Pressure and the Fermi velocity of InPd (CsCl type)

The aim is to find the pressure at which the Fermi velocity of InPd (CsCl type) reaches 10.7 ×10⁵ m/s, within 0.1 ×10⁵ m/s. This is determined by calculations with PBEsol in GPAW 26.7.0. Runs are restricted to the settings 0, 2.5, 5, 7.5 and 10 GPa.

The initial run is made at 10 GPa and gives 11.3 ×10⁵ m/s. At the limit of the range the value obtained was higher than required. The search therefore moves inward to 5 GPa, for which the calculation gives 11.0 ×10⁵ m/s.

A linear estimate from the last two runs places the target near 0.0 GPa. The closest available setting is 0 GPa, which gives 10.4 ×10⁵ m/s. Drawing a straight line through the two latest results gives about 2.5 GPa for the target. The run is made at 2.5 GPa, the nearest available setting, and yields 10.7 ×10⁵ m/s. As this is within the tolerance of the target value, no further runs were made. The search required four runs.